## Finding a crystal with a set formation energy among crystals that contain niobium

Candidates: 13 crystals that contain niobium. Wanted: a formation energy of -2.834 eV/atom, allowing 0.100 eV/atom. Each is calculated in turn with PBE in VASP. Candidates with their known mean atomic mass:

| candidate | mean atomic mass (u) |
|---|---|
| Nb4Mo2C3N3 (P3m1) | 53.5 |
| TiNbO4 (I-4m2) | 34.1 |
| MgNb2O6 (P4_2/mnm) | 34.0 |
| YNb2V4Sn6 (C222) | 91.6 |
| Nb3Ga4Co8Ni (Pm-3m) | 68.0 |
| ZrHf2NbO8 (C222) | 55.8 |
| ScNb (WC type) | 68.9 |
| Ti5Nb (Pmmm) | 55.4 |
| TaNbV2C4 (P4/mmm) | 53.0 |
| Zr3Hf2NbN6 (P3m1) | 67.3 |
| NbCrCN (R3m) | 42.7 |
| KNbO3 (R3m) | 36.0 |
| ZrNb2C3 (Immm) | 52.2 |

Earlier results for crystals that contain niobium show that those with a higher mean atomic mass mostly have a higher formation energy. Used this to choose the next candidate.

First candidate: Ti5Nb, formation energy 0.083 eV/atom. Going to a lower mean atomic mass because the value is too high: MgNb2O6, mean atomic mass 34.0 u, result -2.746 eV/atom. This crystal meets the target of -2.834 eV/atom. Search ended after two runs.